This section looks for the thickness of a film with (100) faces that brings the electron affinity of Ag2HgGeSe4 (I-42m) to 5.091 eV within 0.010 eV. Each run is a PBEsol calculation in the unnamed code. The available settings are 5.9, 8.8, 11.8 and 14.7 Å. Nothing in between can be computed.

Our starting point is 8.8 Å, with a result of 5.062 eV. We are below the target and do not yet know which way to go, so we also run at 5.9 Å. That gives 4.521 eV. The result moved the wrong way, so we turn around and run at 14.7 Å. This gives 5.295 eV. The target lies between the results at 8.8 Å and 14.7 Å, so we try 11.8 Å, which lies in between. It gives 5.093 eV. That is close enough to 5.091 eV, and the search ends after four runs.